Here we search for the biaxial strain in the (0001) plane that brings the volume per atom of Ge2PbC (P3m1) to 19.58 Å³, to within 0.05 Å³. Each trial is a calculation with rev-vdW-DF2 in VASP. Only -3, -2, -1 and 0 % are available as settings for the runs, and any answer must be chosen from among them.

A first run at 0 % gives us 20.12 Å³.

Because the current value is too high, we need to push it the other way. Here a basic physical fact helps: stretching a crystal usually gives it more volume. Following it, we choose -1 % and obtain 19.89 Å³.

A straight line through the last two runs reaches the target at about -2.3 %. The nearest setting available is -2 %, and it gives 19.57 Å³.

The result lies within the tolerance, which means the search is finished. Reaching 19.58 Å³ took three runs.

The table below lists every run described above, in the order in which we carried them out.

| strain (%) | volume per atom (Å³) |
|---|---|
| 0 | 20.12 |
| -1 | 19.89 |
| -2 | 19.57 |